The aim here is to find the biaxial strain in the (001) plane at which SrMnO3 (C222_1) has a mean nearest-neighbour distance of 2.0023 Å, to within 0.0007 Å, using PBEsol in VASP. Runs can be carried out at -1.5, 0, +1.5 and +3 % but not in between or beyond these settings.

We start at 0 %, which gives 1.9940 Å. It is well established that stretching a crystal usually moves its atoms apart. With the current value too low, the sensible next choice is +3 %, and it yields 2.0019 Å. That is within the tolerance, so the search stops here.